# The density of Hf2GeSnO8 (Cmm2) as a function of pressure

The aim is to determine at which pressure the density of Hf2GeSnO8 (Cmm2) reaches 7.947 g/cm³, within 0.010 g/cm³. This is addressed with calculations at the PBE level in GPAW. Calculations are available only at 0, 2, 4, 6 and 8 GPa.

At 0 GPa, the starting point, the calculation gives 7.799 g/cm³. Pressure raises the density, as is known. As the value so far is too low, the search continues with 4 GPa, which produces 7.950 g/cm³. The value is thus close enough to the target of 7.947 g/cm³, and the search concludes. Interpolated between the calculated points, exactly 7.947 g/cm³ would be attained at about 3.92 GPa.